Which biaxial strain in the (001) plane gives Si2N2O (Cmc2_1) the band gap we want?

Calculations with PBEsol, run in ABINIT, are used here to find the biaxial strain in the (001) plane that brings the band gap of Si2N2O (Cmc2_1) to 4.758 eV within 0.040 eV. The search is confined to -2.4, -1.2, 0, +1.2 and +2.4 %, as these are the only settings at which runs can be made.

A first calculation is made at +2.4 %. It returns 4.612 eV. A shortfall at the very edge of the range tells us where not to look. The search therefore continues on the one remaining side with +1.2 %, which returns 4.783 eV. That meets the target within the tolerance, so no further runs are needed.